Among 12 crystals that contain sulfur, the task is to find a crystal whose volume per atom is 31.053 Å³ to within 0.500 Å³. The volume per atom is calculated with SevenNet-0, in SevenNet 0.13.0, candidate by candidate.

Known values of mean atomic mass for all candidates are as follows.

```
candidate          mean atomic mass (u)
Sn4TeSeS2 (P2/m)                     93
SbS2F (P4_2/mmc)                     51
ScGa3Ge2S8 (C222)                    47
GeSn4Te4S (R3m)                     109
Ge6SeS5 (C2/m)                       56
CdPb2SeS2 (P-3m1)                   112
MnS (rock salt)                      43
Zn3TeS2 (I-4m2)                      65
CuInS2 (I-42d)                       61
Co3S4 (Fd-3m)                        44
ZrHfSO3 (Amm2)                       58
GeS2 (I-42d)                         46
```

For crystals that contain sulfur, earlier data link a higher mean atomic mass to a larger volume per atom in most cases, and this steers the selection.

First comes ScGa3Ge2S8. Its volume per atom is 20.356 Å³. As the value is below the target, Sn4TeSeS2 is chosen next for its higher mean atomic mass of 93 u. It yields 27.559 Å³. The last result is too low, so a crystal with a higher mean atomic mass comes next: GeSn4Te4S, at 109 u. It gives 30.809 Å³. That matches the target of 31.053 Å³ within the tolerance, so this is the crystal looked for, found after three runs.